Search among crystals that contain magnesium for a crystal with a prescribed formation energy

To find a crystal among 12 crystals that contain magnesium with a formation energy of −0.4151 eV/atom (within 0.0800 eV/atom), candidates were calculated one after another at the r2SCAN level using VASP.

The mean nearest-neighbour distance of each candidate is known from earlier calculations and is listed in the following table.

```
candidate   structure  mean nearest-neighbour distance (Å)
Mg5ZnTe6         P31m                                 2.74
Mg4HfTiSe8     P222_1                                 2.57
Mg3Sb2          Pn-3m                                 2.87
MgHg2O3          P3m1                                 2.08
MgSiN2            R3m                                 1.78
MgScNO         P4/mmm                                 2.19
Mg2ScCuS4       I-42m                                 2.38
K4Mg3NiF12      Im-3m                                 2.15
MgCdSnS3         P3m1                                 2.71
MgZn2S3           R3m                                 2.35
MgHg2Te3         P3m1                                 2.82
MgZnCd4S6        P3m1                                 2.47
```

Since earlier results for crystals that contain magnesium show that a larger mean nearest-neighbour distance mostly goes with a higher formation energy, the candidates are chosen with this in mind.

A first calculation for MgZnCd4S6 gives −0.9519 eV/atom.

The value lies below the target, and the next candidate, MgCdSnS3, has a larger mean nearest-neighbour distance of 2.71 Å. It yields −0.8883 eV/atom.

With the result below the target, we turned to Mg3Sb2, whose mean nearest-neighbour distance of 2.87 Å is larger, and found −0.3783 eV/atom.

This matches the target of −0.4151 eV/atom within the tolerance, so this crystal is the one in question.